We seek the biaxial strain in the (100) plane at which K2NbSbO6 (Pmm2) has a minimum direct gap of 1.601 eV, within 0.020 eV. The answer comes from PBEsol calculations in the unnamed plane-wave code. The available settings are -3, -2, -1 and 0 %. No others can be used.

At -3 %, the first run yields 1.981 eV. The search started from an extreme setting. That run gave a value that was too high. All remaining settings therefore lie on one side. The next choice was -1 %, which gave 1.666 eV. The last step went the right way but not far enough. So the next run is at 0 %, further on. It gives 1.597 eV. The value falls within the tolerance. The search took three runs in all. Between the runs, the value should equal 1.601 eV at about -0.06 %.